Worked exercise: finding the pressure that gives Sb (R-3m) a chosen lattice parameter c

The task is to find the pressure that brings the lattice parameter c of Sb (R-3m) to 10.840 Å, within 0.050 Å. Each run is a calculation with PBE in VASP. Runs are possible only at the settings 0, 2, 4, 6 and 8 GPa.

A first calculation at 0 GPa yields 11.490 Å.

The value so far is too high. We know that pressure usually shortens the lattice parameters. This tells us which side to search. The next setting is 4 GPa, and it gives 10.859 Å. The tolerance is met. The search took two runs.